The task: find the strain along [11-20] under uniaxial stress that gives AlBP2 (R3m) a uniaxial stress of 3.5 GPa, within 0.4 GPa. We calculate with LDA in SIESTA. Only a fixed set of settings is available: -2, -1, +1 and +2 %.

The first run, at -1 %, gives -1.9 GPa.

Physics points the way here: more stretching needs more tensile stress. With the value too low, we pick +2 %. The result is 3.5 GPa.

The result is within the tolerance, so no further run is needed.